**A search over the strain along [100] under uniaxial stress for a chosen uniaxial stress of TaCoIrRu (Pmmm)**

Using PET-OMat-S in UPET, we seek the strain along [100] under uniaxial stress for which the uniaxial stress of TaCoIrRu (Pmmm) comes to 3.331 GPa, allowing a tolerance of 0.300 GPa. Runs were possible at -1.6, -0.8, +0.8 and +1.6 % and at no other settings, which limits the question to these points.

A first calculation at -0.8 % gives -1.634 GPa.

The value so far was too low. Because more stretching needs more tensile stress, the next run used +1.6 %, which gave 3.498 GPa. This lies within the tolerance, so the search ends here.